### Searching crystals of space group Cmmm that contain palladium for a wanted formation energy

The search covers 12 crystals of space group Cmmm that contain palladium. Target: a formation energy of -0.4123 eV/atom, within 0.0300 eV/atom. Each run is one PBEsol calculation in VASP for one candidate.

We already know the volume per atom of every candidate from earlier calculations. Here they are.

| candidate | volume per atom (Å³) |
|---|---|
| Ni2PdPt | 12.7 |
| Ba2Pd5Pt5 | 18.7 |
| AlIn3Pd2 | 20.3 |
| MnNi2Pd2Pt3 | 13.6 |
| BaSrPd4As4 | 20.0 |
| CaZrPd2Pb | 20.7 |
| Co3Pd | 11.6 |
| Ta2PdO6 | 11.8 |
| Ni5Pd2Pt | 12.2 |
| Fe9Pd2Pt | 12.3 |
| Fe4Co5Pd | 11.3 |
| LaIn2Pd | 24.1 |

Earlier results for crystals of space group Cmmm that contain palladium give a useful rule. A larger volume per atom mostly comes with a lower formation energy. So the volume per atom guides the choice. For BaSrPd4As4, the first candidate, the formation energy is -0.7853 eV/atom. Below the target. Next candidate: Ba2Pd5Pt5, with a smaller volume per atom of 18.7 Å³. Result: -0.4158 eV/atom. So the search ends with this crystal, close enough to -0.4123 eV/atom.